Target: a strain normal to the plane of 1.13 % for AlInS3 (P6_3/mmc), within 0.20 %. Setting varied: biaxial strain in the (10-10) plane. Method: PBEsol in VASP. The data set covers -2, -1, +1 and +2 % and no other settings.

We start at +2 %. This gives -2.12 %. So far the result is too low. We know that a crystal that is stretched in a plane usually gets thinner across it. This points to +1 %, which gives -1.07 %. Drawing a straight line through the last two results puts the target near -1.1 %. The closest setting we can use is -1 %. The result is 1.10 %. That is within the tolerance. In total the search took three runs.